Using SCAN in VASP, we search 14 films that contain sulfur for one with an electron affinity of 4.5 eV, allowing a deviation of 0.1 eV. Candidates are calculated one at a time. For the structure relaxation, r2SCAN was used, which is not the method behind the values shown here. For each candidate we already have the band gap from previous calculations:

| candidate | crystal structure | film | band gap (eV) |
|---|---|---|---|
| Ag2SO4(010) | Fddd | 14.2 Å | 1.587 |
| SrS(110) | rock salt | 16.9 Å | 2.483 |
| Zn2TeS(11-20) | R3m | 6.1 Å | 2.162 |
| ZrSeS(110) | Imma | 10.7 Å | 0.866 |
| KYS2(11-20) | R-3m | 6.1 Å | 2.186 |
| Cd2HgS3(11-20) | P3m1 | 4.1 Å | 2.026 |
| Hg3TeS2(11-20) | P3m1 | 8.8 Å | 0.841 |
| Zr2HfS6(0001) | P-3m1 | 8.7 Å | 0.963 |
| Sn2Pb3S5(010) | C2/m | 11.7 Å | 1.436 |
| CdHgS2(11-20) | R3m | 4.1 Å | 1.863 |
| ZnPbSeS(10-10) | P6_3mc | 10.2 Å | 1.315 |
| Cd3SeS2(100) | Imm2 | 8.4 Å | 1.923 |
| InAgS2(010) | Pna2_1 | 8.2 Å | 1.605 |
| Cd2HgTeS2(11-20) | P3m1 | 6.4 Å | 1.477 |

We can narrow the search with a trend seen in earlier results for films that contain sulfur: those with a larger band gap mostly have a smaller electron affinity.

For CdHgS2(11-20), the first candidate, the calculated electron affinity is 4.1 eV. Too low. The next choice is InAgS2(010), with a smaller band gap of 1.605 eV, and it yields 4.5 eV. That is close enough to 4.5 eV, and the search among the crystals is complete.